Among 9 crystals of space group P6_3mc, a crystal with a band gap of 1.7 eV is sought, within a tolerance of 0.1 eV. Each candidate is calculated in turn, with PBE in GPAW. The crystal structures were relaxed beforehand with r2SCAN. As a guide, the mean atomic mass of each candidate is tabulated below.

```
candidate,mean atomic mass (u)
TaC,96.48
ZrC,51.62
Zn3TeSe2,80.28
Cd3TeSe2,103.80
ZnS,48.72
Hg3TeSe2,147.89
Na6ZnSe4,47.20
MgPbSe2,97.36
Mg3TeSe2,59.74
```

In earlier work on crystals of space group P6_3mc, crystals with a higher mean atomic mass have mostly shown a smaller band gap. The next candidate is chosen with this in mind. The search began with TaC. Its band gap came out as 0.0 eV. The value lies below the target. The next calculation was for Na6ZnSe4, which has a lower mean atomic mass (47.20 u), and the result was 1.7 eV. The result matches the target of 1.7 eV, so this is the crystal that was looked for. The search took two runs.